### How the biaxial strain in the (001) plane must be set to reach the wanted mean nearest-neighbour distance in KCdSb (P4/nmm)

Task: determine the biaxial strain in the (001) plane for which the mean nearest-neighbour distance of KCdSb (P4/nmm) equals 3.197 Å to within 0.002 Å, using WC calculations in SIESTA. Restrict the search to 0, +1, +2 and +3 %, since these are the only settings at which runs can be carried out.

A first calculation at +2 % yields 3.184 Å. At present the value is too low. It is known that stretching a crystal usually moves its atoms apart, so the search moves to +3 %. This gives 3.198 Å.

This is within the tolerance of the target, so the search ends here. Exactly 3.197 Å corresponds, by interpolation, to about +2.93 %.